Search among crystals of space group R3m by elastic constant C44

Which of 8 crystals of space group R3m has an elastic constant C44 of 81 GPa, within 4 GPa, is determined by calculating the elastic constant C44 for one candidate at a time with SevenNet-0 in SevenNet.

Listed below is the mean nearest-neighbour distance of every candidate, as known from earlier calculations.

| candidate | mean nearest-neighbour distance (Å) |
|---|---|
| AlGa2InSb4 | 2.72 |
| Co2NiRuSi8 | 2.33 |
| Zr2SnPbO6 | 2.11 |
| Sc2Al2GeC2 | 2.20 |
| In2SbP | 2.65 |
| ZrHfTa2Nb2V2C8 | 2.21 |
| Hf2Ti2VN5 | 2.16 |
| MgPbSeS | 2.78 |

Earlier results for crystals of space group R3m show that those with a larger mean nearest-neighbour distance mostly have a lower elastic constant C44. For crystals of space group R3m, this is used to guide the choice.

The elastic constant C44 of ZrHfTa2Nb2V2C8, taken first, comes out as 133 GPa. As the last value lies above the target, In2SbP, with a larger mean nearest-neighbour distance of 2.65 Å, follows. It yields 10 GPa. A straight-line estimate through the last two results gives a mean nearest-neighbour distance of about 2.40 Å. The nearest remaining candidate, Co2NiRuSi8 at 2.33 Å, yields 14 GPa. From the results so far and the rule guiding the search, a mean nearest-neighbour distance between 2.21 Å and 2.33 Å is indicated for the wanted crystal. No untried candidate falls in this range, and the search is ended after three runs. The closest result was obtained for ZrHfTa2Nb2V2C8, with 133 GPa.